**Screening tellurium-doped crystals that contain phosphorus for a chosen substitution energy**

Which of 16 tellurium-doped crystals that contain phosphorus has a substitution energy of 3.39 eV, within 0.20 eV? To answer this, the substitution energy was calculated one candidate at a time using PET-OMAD-S in UPET. The table below gives the distance to the site's neighbours for each candidate, taken from earlier calculations.

| candidate | crystal structure | defect | mean distance to neighbours (Å) |
|---|---|---|---|
| Ir2P | antifluorite | Te-doped, cell of 24 atoms | 2.5505 |
| B4PN3 | Pmm2 | Te-doped, cell of 32 atoms | 2.0776 |
| K4Na4AsPCl2 | Pm | Te-doped, cell of 24 atoms | 3.3604 |
| Mg2Si2AsP3 | C2 | Te-doped, cell of 64 atoms | 2.7047 |
| Al4PN3 | P3m1 | Te-doped, cell of 32 atoms | 2.6138 |
| Nb2AsP | Imm2 | Te-doped, cell of 36 atoms | 2.6849 |
| MoP | WC type | Te-doped, cell of 36 atoms | 2.5887 |
| AlGa3Sb2P2 | Cm | Te-doped, cell of 32 atoms | 2.6929 |
| AlInSbP | R3m | Te-doped, cell of 28 atoms | 2.7786 |
| AlInAsP | Pmm2 | Te-doped, cell of 32 atoms | 2.7775 |
| AlIn4Sb2P3 | R3m | Te-doped, cell of 30 atoms | 2.7758 |
| In4As3P | Pmm2 | Te-doped, cell of 32 atoms | 2.8651 |
| Sc2PBr3 | P4/mmm | Te-doped, cell of 24 atoms | 2.8977 |
| Pd3P | Pnma | Te-doped, cell of 32 atoms | 2.6108 |
| Ga2AsP | R3m | Te-doped, cell of 28 atoms | 2.6483 |
| Al2GaAs2P | Cm | Te-doped, cell of 36 atoms | 2.6647 |

For tellurium-doped crystals that contain phosphorus, earlier results indicate that a larger distance to the site's neighbours usually goes together with a lower substitution energy. This helped in deciding which candidate to try. I started with Te-doped Al2GaAs2P, and its substitution energy comes out as 0.48 eV. Because the last result is too low, Te-doped B4PN3 was taken next, as its distance to the site's neighbours of 2.0776 Å is smaller, and the calculation gives 6.23 eV. Since the result is too high, I chose a crystal with a larger distance to the site's neighbours next, namely Te-doped Ir2P (2.5505 Å), and it gives 3.56 eV. This meets the target: Te-doped Ir2P gives 3.56 eV, after three runs in total.